## Screening crystals of four elements for a given effective electron mass

This entry searches 14 crystals of four elements for one with an effective electron mass of 1.301 mₑ, within 0.040 mₑ. Candidates are calculated one by one with PBE in the unnamed plane-wave code.

The table below gives the minimum direct gap of every candidate. These values come from earlier calculations.

```
candidate   structure  minimum direct gap (eV)
ScTaPb2O6       Fm-3m                     2.60
LaYTa2S8           Cm                     0.64
TaAlGe2O6      P4/mmm                     1.33
Na2TaAsO6         R-3                     2.50
Sc2P3H3O9      P6_3/m                     4.70
La2YAlO6       P4/mmm                     1.88
GaPb2SbO6      P4/mmm                     0.61
BaCaTi2O6         R3m                     2.51
Cd6TeSe2S3       P31m                     0.51
SrCaNCl           R3m                     2.15
SiPb2N2Cl2       C2/m                     2.58
ZnPbSeS           R3m                     1.46
Si4GePbN8          Pm                     1.56
MgAg2SiS4      Pmn2_1                     1.58
```

The choice follows a trend seen in earlier results for crystals of four elements. There, a larger minimum direct gap mostly means a larger effective electron mass. Starting with LaYTa2S8 gives an effective electron mass of 0.436 mₑ. That is too low. So the next candidate has a larger minimum direct gap: BaCaTi2O6, with 2.51 eV. It gives 1.322 mₑ. This is the crystal searched for. The search ends.